Screening crystals of space group P-3m1 for a wanted maximum zone-centre phonon frequency without LO shift

The aim is to find which of 10 crystals of space group P-3m1 has a maximum zone-centre phonon frequency without LO shift of 234.95 cm⁻¹, within 20.00 cm⁻¹. The maximum zone-centre phonon frequency without LO shift is calculated for one candidate at a time with PBEsol in VASP 6.6.1.

The volume per atom of each candidate is known from earlier calculations and is listed in the table below.

| candidate | volume per atom (Å³) |
|---|---|
| Ca3Sb2 | 31.994 |
| Y3Mg2Al | 25.005 |
| Al2CdCu | 18.111 |
| HfWN2 | 10.689 |
| Hf2As2S | 21.150 |
| CsAu3O2 | 25.406 |
| CuPdSn2 | 19.012 |
| ScAlN2 | 9.757 |
| CuAg2Br3 | 21.216 |
| Li2ZrN2 | 9.984 |

The choice was guided by earlier results for crystals of space group P-3m1, among which those with a larger volume per atom mostly have a lower maximum zone-centre phonon frequency without LO shift.

The first calculation, for HfWN2, gives 577.32 cm⁻¹. Because this is too high, we move to a larger volume per atom and calculate CuAg2Br3, whose volume per atom is 21.216 Å³. This gives 146.58 cm⁻¹. A straight line through the last two results suggests a volume per atom near 19.056 Å³. Of those remaining, CuPdSn2 (19.012 Å³) is closest, and it gives 220.75 cm⁻¹. This crystal is therefore the one the search was looking for.